Search over biaxial strain in the (001) plane for the volume per atom of PdH12N6O4 (C2/m)

Goal: find the biaxial strain in the (001) plane at which the volume per atom of PdH12N6O4 (C2/m) reaches 8.788 Å³, within 0.020 Å³. Calculated with r2SCAN+rVV10 in VASP. The available settings are 0, +1.2, +2.4 and +3.6 %. Nothing in between can be run.

Run 1, at +3.6 %, gives 8.924 Å³.

So far the value is too high. We know that stretching a crystal usually gives it more volume. That points to +1.2 %, which gives 8.661 Å³.

From a straight line through the last two results: about +2.4 %. Nearest setting, +2.4 %, gives 8.790 Å³.

The result is within the tolerance. The search is finished after three runs.